The question is at which biaxial strain in the (11-20) plane the density of Al2BiP (P3m1) reaches 4.69 g/cm³, within 0.01 g/cm³. Calculations with PBEsol in the unnamed plane-wave code answer it. Only the settings 0, +0.8, +1.6 and +2.4 % are available for runs.

The search starts at 0 %. The result is 4.75 g/cm³. The current value is too high. It is known that stretching a crystal usually lowers its density. The next setting is chosen on that basis. The run uses +1.6 %. It gives 4.65 g/cm³.

Drawing a straight line through the last two runs puts the target at about +0.96 %. The run is made at +0.8 %, as close as possible. It gives 4.70 g/cm³. This matches the target of 4.69 g/cm³ closely enough. The search ends.